The search varies the biaxial strain in the (0001) plane until the volume per atom of AlInSbAs (R3m) matches 27.599 Å³ within 0.070 Å³, using PET-OMAD-S in UPET. Runs are possible at -3.6, -2.4, -1.2 and 0 % only.

The search begins at 0 %, which yields 28.584 Å³. So far the result is too high, and stretching a crystal usually gives it more volume. The next run therefore uses −1.2 % and yields 28.107 Å³. The last two runs, joined by a straight line, point to about −2.5 %. The search takes −2.4 %, the nearest available, and obtains 27.635 Å³. This meets the target of 27.599 Å³ within the tolerance, so no further run follows.

The table that follows collects the runs described above in chronological order.

| strain (%) | volume per atom (Å³) |
|---|---|
| 0 | 28.584 |
| −1.2 | 28.107 |
| −2.4 | 27.635 |